The strain along [001] under uniaxial stress is adjusted until the volume per atom of In2Sb2Te3Se3 (Imm2) lies within 0.02 Å³ of 28.19 Å³. Each run uses r2SCAN as implemented in VASP 6.6.1. Only the settings -3, -2, -1 and 0 % are accessible in the calculations.

The first run, at 0 %, gives 28.48 Å³. The last result was too high. The correction follows from the fact that stretching a crystal usually gives it more volume. The next run was made at -1 %. This gave 28.39 Å³.

A linear estimate from the last two results points to about -3.2 %. The run at -3 %, the closest available setting, gives 28.18 Å³. The result meets the target of 28.19 Å³ within the tolerance. No further run is needed, and the search ends after three runs.